Which of 9 crystals that contain yttrium has a heat capacity at 300 K of 24.04 J/(K·mol of atoms), within 0.30 J/(K·mol of atoms)? The heat capacity at 300 K is calculated for one candidate at a time, with PBEsol in Quantum ESPRESSO 7.5.

Known values of the mean atomic mass for the candidates are given in the following table.

```
candidate  structure  mean atomic mass (u)
YScN2            R3m                    40
YHg        CsCl type                   145
YZrB4           Pmmm                    37
YS         rock salt                    60
LaYO3          P-6m2                    55
YAg2          I4/mmm                   102
YPO4        I4_1/amd                    31
YVO4        I4_1/amd                    34
YAs        rock salt                    82
```

In the earlier results for crystals that contain yttrium, the heat capacity at 300 K was mostly higher for crystals whose mean atomic mass is higher. This trend guided the order in which candidates were examined.

1. The first candidate is YAg2, and its heat capacity at 300 K comes out as 25.18 J/(K·mol of atoms).
2. A crystal with a lower mean atomic mass is required, as the last value is too high. YAs, whose mean atomic mass is 82 u, yields 24.15 J/(K·mol of atoms).

The target 24.04 J/(K·mol of atoms) is thereby met, so this crystal was taken as the one looked for.